PET-MAD-S 1.6 calculations in UPET are used to find the pressure at which the lattice parameter c of AuSbS2 (P3m1) equals 5.81 Å to within 0.01 Å. Runs are available at 0, 0.5, 1 and 2 GPa and at no other settings.

Starting at 0 GPa, we get a result of 5.83 Å. The value obtained so far is too high. Since pressure usually shortens the lattice parameters, the next run uses 1 GPa, which gives 5.78 Å. The linear estimate from the last two runs is about 0.40 GPa. The nearest setting we can use is 0.5 GPa, and it gives 5.81 Å. That is within the tolerance, and the search stops here, after three runs in total.

Each of the runs above appears in the table below, in the order it was made.

| pressure (GPa) | c (Å) |
|---|---|
| 0 | 5.83 |
| 1 | 5.78 |
| 0.5 | 5.81 |